The target is a minimum optical phonon frequency of 96 cm⁻¹, within 5 cm⁻¹. There are 13 crystals that contain germanium to choose from. Candidates are calculated one by one, using LDA in the unnamed code.

Earlier calculations give the volume per atom of each candidate. The table lists them.

```
candidate,volume per atom (Å³)
PdGeAs (half-Heusler),17.8
Si3Ge3Sn2C2 (R3m),18.5
SiGe3 (C2/m),21.5
Si3Ge3N8 (Imm2),8.9
SiGe2SnPb8 (I4/mmm),29.4
Zn2Ge (antifluorite),16.8
CaGe (Cmcm),23.0
GeO2 (P3_121),12.9
Ge3N4 (P31c),12.2
PtGeAs (half-Heusler),18.0
Mn6ZnGeC2 (P4/mmm),10.3
YGe (Cmcm),21.4
CuGeAs (half-Heusler),16.8
```

The choice is guided by earlier results. In crystals that contain germanium, the volume per atom and the minimum optical phonon frequency mostly move in opposite directions. A larger volume per atom points to a lower minimum optical phonon frequency. PtGeAs is calculated first. The result is 166 cm⁻¹. The value is too high. The next crystal, SiGe2SnPb8, has a larger volume per atom: 29.4 Å³. It gives 34 cm⁻¹. A straight line through the last two results puts the target at a volume per atom of about 24.0 Å³. Among the crystals left, CaGe comes nearest, at 23.0 Å³. It gives 94 cm⁻¹. The value lies within the tolerance. The crystal we wanted has been found.